To find out at which biaxial strain in the (0001) plane the mean nearest-neighbour distance of ZrSiC2 (R3m) equals 2.0045 Å to within 0.0020 Å, a series of PBE calculations was run in CP2K. Only the settings 0, +1.5, +3 and +4.5 % were available for the runs.

Starting at 0 %, the calculation returns 1.9832 Å. It is known that stretching a crystal usually moves its atoms apart. As the current value was too low, this pointed towards +3 %, and that run returned 2.0000 Å.

According to a straight line through the last two points, the target lies at about +3.8 %. The nearest setting that can be used is +4.5 %, which gives 2.0083 Å. Neither +3 % nor +4.5 % meets the tolerance, although the target of 2.0045 Å lies between their results and the two settings are neighbours. The closest result is 2.0083 Å, from +4.5 %. Drawing a straight line between both results gives about +3.8 % for the target.